Which of 17 crystals that contain magnesium has a minimum direct gap of 0.7 eV, within 0.1 eV? To answer this, the minimum direct gap is calculated for one candidate at a time with LDA in SIESTA. Before these calculations, the crystal structures were relaxed with r2SCAN. For every candidate, the mean atomic mass is known in advance:

| candidate | mean atomic mass (u) |
|---|---|
| Mg3HgSe2S2 (P3m1) | 62 |
| Mg6ZnO7 (I4/mmm) | 23 |
| Mg2FeH6 (Fm-3m) | 12 |
| Y2MgO4 (I4/mmm) | 38 |
| Mg2TaN3 (C2/m) | 45 |
| Mg2Zn2CdTe5 (Imm2) | 93 |
| CsMg4AsN2 (P4/mmm) | 42 |
| MgZn4O5 (C2/m) | 37 |
| MgTe (rock salt) | 76 |
| MgZnO2 (I4_1/amd) | 30 |
| MgSiGeSnN4 (Cm) | 37 |
| Ba3MgNb2O9 (P-3m1) | 51 |
| Na2MgSiO4 (C222_1) | 20 |
| MgZn2O3 (Cm) | 34 |
| MgPb3S4 (R-3m) | 97 |
| Mg2TiSiO6 (R3) | 22 |
| Mg2AsN3 (Cmc2_1) | 28 |

Among crystals that contain magnesium, a higher mean atomic mass has mostly gone with a smaller minimum direct gap in earlier results, and the choice of candidates is guided by this. First, Ba3MgNb2O9 is calculated, giving a minimum direct gap of 2.9 eV. This is too high, so the next candidate has a higher mean atomic mass: Mg2Zn2CdTe5, with 93 u. It gives 1.3 eV. Since the result exceeds the target, MgPb3S4 is chosen next for its higher mean atomic mass of 97 u. Its value is 0.7 eV. The search therefore ends here, after three runs, with this crystal as the answer.